This section determines the biaxial strain in the (001) plane at which the mean nearest-neighbour distance of Cs2InAgCl6 (Fm-3m) reaches 2.7662 Å, within 0.0010 Å, using PET-OMAD-S calculations in UPET. Runs can be carried out at 0, +1.5, +3 and +4.5 %, and at no other setting.

The opening run is made at 0 % and gives 2.7732 Å. The value from the first run, made at the end of the available range, is too high. The search accordingly moves to the settings that remain on one side, beginning with +1.5 %, which gives 2.7717 Å. The value moved toward the target without reaching it, and the search continues further at +4.5 %, which gives 2.7503 Å. With the target bracketed by +1.5 % and +4.5 %, the search continues at +3 %, where the result is 2.7655 Å. This value lies within the tolerance of the target, so the search stops here.

The runs are summarized below in the sequence in which they were made.

```
strain (%),mean nearest-neighbour distance (Å)
0,2.7732
1.5,2.7717
4.5,2.7503
3,2.7655
```